The task is to find an elastic constant C44 of 4 GPa, within 1 GPa, among 16 crystals that contain sodium. Candidates are calculated one at a time using PET-OMat-S+D3(BJ) in UPET 0.3.1.

Below is the volume per atom of each candidate, as obtained in earlier calculations.

```json
[
  {"candidate": "NaAgCl2", "structure": "R3m", "volume per atom (Å³)": 27.3},
  {"candidate": "Cs2NaYCl6", "structure": "Fm-3m", "volume per atom (Å³)": 30.8},
  {"candidate": "Na2S", "structure": "antifluorite", "volume per atom (Å³)": 22.3},
  {"candidate": "Na3SbS3", "structure": "R3c", "volume per atom (Å³)": 21.7},
  {"candidate": "Na2MoSnO6", "structure": "R-3", "volume per atom (Å³)": 11.8},
  {"candidate": "CsNaPb2Br6", "structure": "P4/mmm", "volume per atom (Å³)": 42.4},
  {"candidate": "Na2SbNO6", "structure": "R32", "volume per atom (Å³)": 14.5},
  {"candidate": "CsNaPb2Cl6", "structure": "P4/mmm", "volume per atom (Å³)": 37.0},
  {"candidate": "NaBeBi", "structure": "P6_3/mmc", "volume per atom (Å³)": 23.5},
  {"candidate": "Cs2NaAlCl6", "structure": "Fm-3m", "volume per atom (Å³)": 27.0},
  {"candidate": "Na2SnTeO6", "structure": "R-3", "volume per atom (Å³)": 11.8},
  {"candidate": "Na2PdC2", "structure": "P-3m1", "volume per atom (Å³)": 17.6},
  {"candidate": "NaLi5Bi2", "structure": "P3m1", "volume per atom (Å³)": 21.1},
  {"candidate": "Cs2NaScCl6", "structure": "Fm-3m", "volume per atom (Å³)": 28.8},
  {"candidate": "Cs2NaInCl6", "structure": "Fm-3m", "volume per atom (Å³)": 29.6},
  {"candidate": "NaLaMgMoO6", "structure": "F-43m", "volume per atom (Å³)": 11.9}
]
```

Earlier results for crystals that contain sodium show that those with a larger volume per atom mostly have a lower elastic constant C44. This guides the choice of candidates.

We begin with Na2S, which gives 18 GPa. This is too high, so the next candidate has a larger volume per atom: Cs2NaInCl6, with 29.6 Å³. It gives 12 GPa. From the last two results, a linear estimate points to a volume per atom of roughly 39.3 Å³. Among those left, CsNaPb2Cl6 is closest with 37.0 Å³. It returns 6 GPa. The straight line through the last two results reaches the target at a volume per atom of about 39.5 Å³. Next is CsNaPb2Br6, whose volume per atom of 42.4 Å³ is nearest, and the result is 4 GPa. The result is close enough to 4 GPa, and this crystal completes the search.